Target: minimum direct gap of ScZnInO4 (R3m) equal to 3.11 eV within 0.01 eV, varying biaxial strain in the (0001) plane. Method r2SCANh, code VASP. Structures were not relaxed at this level but taken from a PBEsol relaxation. The setting can only take the values 0, +1, +2 and +3 %.

A first run at 0 % yields 3.20 eV.

Result of the first run is too high, and it was taken at the outermost setting. The search therefore continues on the only side left, with +2 %, giving 3.11 eV. That is close enough to 3.11 eV to be within the tolerance, so no further runs are needed.